Which of 9 crystals that contain hafnium has a density of 12.290 g/cm³, within 0.300 g/cm³? The density is calculated for one candidate at a time. The calculations use PBEsol in VASP. Each candidate comes with a known mean atomic mass. The values are listed here.

| candidate | structure | mean atomic mass (u) |
|---|---|---|
| HfRuSi | Pnma | 102.5 |
| Zr3Hf2N5 | R-3m | 70.1 |
| ZrHfWMo3 | R3m | 123.6 |
| ZrHf2NbO8 | I-42m | 55.8 |
| HfSiGe2N4O2 | P1 | 44.0 |
| HfSi2GeO8 | P3m1 | 36.3 |
| Hf2Ti2CN3 | R3m | 63.3 |
| HfWSi | Ima2 | 130.1 |
| Hf2NbCN2 | I4mm | 81.7 |

Among crystals that contain hafnium, a higher mean atomic mass mostly goes with a higher density. Earlier results show this. We use it to pick the next candidate.

HfSi2GeO8 is calculated first. The result is 2.891 g/cm³.

This lies below the target. A higher mean atomic mass should help. ZrHfWMo3 is taken next, with a mean atomic mass of 123.6 u. The result is 11.550 g/cm³.

The value is too low. The next crystal, HfWSi, has a higher mean atomic mass: 130.1 u. It gives 13.508 g/cm³.

Consider where the search now stands. Judging by the results and the search rule, the wanted mean atomic mass lies between 123.6 u and 130.1 u. Every candidate still untried falls outside this interval. The best result so far is that of ZrHfWMo3. It reached 11.550 g/cm³. The search therefore closes without a match.